The question addressed by these PET-OMat-S calculations in UPET is at which share of Pd replaced by Cu the volume per atom of Pd (fcc) equals 14.948 Å³, within a tolerance of 0.200 Å³. Runs can be performed at 0, 25, 50, 75 and 100 %, and at no settings in between.

At 100 %, the first calculation gives a value of 11.782 Å³. The opening run sat at one end of the available settings, and the value it produced was too low. The remaining candidates all lie on one side, so 50 % comes next. Its result is 13.619 Å³. A linear estimate from the last two results places the target near 14 %, so the next run is at 25 %, the closest available setting. It yields 14.505 Å³. Since the change was in the right direction but too small, the next calculation goes further, to 0 %, and gives 15.328 Å³. Both neighbouring settings, 0 % and 25 %, miss the tolerance, although the target of 14.948 Å³ lies between their results. The search therefore reports 0 % as the closest, with 15.328 Å³. Interpolating linearly between the two results gives an estimate of about 12 %.